I tried to determine the share of S replaced by Se at which TaSnS4 (single layer) reaches a lattice parameter b of 6.6053 Å, allowing a deviation of 0.0100 Å. All runs were done with PBEsol in VASP. Runs were possible only at 0, 37.5, 50, 87.5 and 100 %, so I had to choose from these values.

For a starting point I chose 0 %. This gave 6.4479 Å.

Since I had started at one end of the range and the result was too low, I could only move in one direction. I chose 37.5 % next, and it gave 6.5755 Å.

Using the last two runs for a linear estimate, I expected the target at roughly 46 %. At 50 %, the closest setting I had, the result was 6.6097 Å.

Because this result is within the tolerance of the target, I did not need any further runs.

Here are all the runs described above, in the order in which I carried them out.

<table>
<tr><th>share replaced (%)</th><th>b (Å)</th></tr>
<tr><td>0</td><td>6.4479</td></tr>
<tr><td>37.5</td><td>6.5755</td></tr>
<tr><td>50</td><td>6.6097</td></tr>
</table>